Runs with PBEsol in GPAW 26.7.0 were carried out on Y2SiGeO7 (Cm) to find the biaxial strain in the (010) plane that gives a band gap of 4.286 eV, within 0.009 eV. Before the values were calculated, the structures were relaxed with PBE. Runs are possible at -1.5, -0.75, 0, +0.75 and +1.5 % and at no other settings.

A first run was made at 0 %, giving 4.319 eV. This value is too high, and from a single run the direction of the correction cannot be told, so a second run was made at -0.75 %. It gave 4.347 eV.

A linear estimate from the last two runs places the target near +0.88 %. The closest available setting is +0.75 %, where 4.281 eV was obtained. The value is accepted, since it falls within the tolerance of the target. The search ends after three runs.